Aim of this experiment: find, among 14 crystals of space group P-6m2, one with an elastic constant C12 of 25 GPa (tolerance 6 GPa). Method: MACE-MPA-0+D3(BJ) in MACE 0.3.16, one candidate after the other. The table below lists the mean nearest-neighbour distance of each candidate, known from earlier calculations.

```
candidate  mean nearest-neighbour distance (Å)
Al2TeSe                                 2.5325
Y4As2S3                                 2.7329
Ga2InCuO4                               1.9848
InSe                                    2.6603
Sc2ZnSnO6                               2.0237
MoSnS4                                  2.5069
Lu2GaBiO6                               2.1008
WMoTe4                                  2.7235
Al2PN                                   2.1000
AlInAg2O4                               2.0712
WMoSe4                                  2.5370
WMoS4                                   2.4089
MgSc2SnO6                               2.0070
Y2GaInS6                                2.5136
```

Previous results for crystals of space group P-6m2 suggest a rule we can use here: a larger mean nearest-neighbour distance mostly comes with a lower elastic constant C12. We pick candidates accordingly.

1. We begin with Lu2GaBiO6. Result: 156 GPa.
2. That is too high, so a crystal with a larger mean nearest-neighbour distance is next: InSe, with a mean nearest-neighbour distance of 2.6603 Å. It gives 26 GPa.

That meets the target of 25 GPa, so the search stops with this crystal.